For WMo3Se8 (Imm2) I wanted the biaxial strain in the (010) plane at which the mean nearest-neighbour distance reaches 2.5532 Å, within 0.0010 Å. I searched for it with PBE+D3(BJ) calculations in VASP 6.6.1. The settings are limited to 0, +1.2, +2.4 and +3.6 %, so any run has to use one of them.

At +1.2 %, the first run gave 2.5370 Å. At this point the result was too low. It is known that stretching a crystal usually moves its atoms apart, and that told me which side to search on. The next setting was +3.6 %, with a result of 2.5537 Å. This run meets the target. The answer is +3.6 %, with 2.5537 Å, found in two runs. Exactly 2.5532 Å would be reached at about +3.53 %, by interpolation between the runs.